Which biaxial strain in the (010) plane gives ZrHfO4 (Pc) the wanted minimum optical phonon frequency

Using the unnamed code with PBEsol, we vary the biaxial strain in the (010) plane for ZrHfO4 (Pc) until its minimum optical phonon frequency comes to 104.15 cm⁻¹, within 1.00 cm⁻¹. Calculations can be done at -0.5, 0, +0.5 and +1 % only, which sets the resolution of the answer.

Starting from -0.5 %, the calculation returns 123.34 cm⁻¹. Run one was made at the edge of the available settings. Its value was too high, which leaves settings on one side only. Setting +0.5 % comes next and gives 104.37 cm⁻¹. With this, the target is met and the search is complete.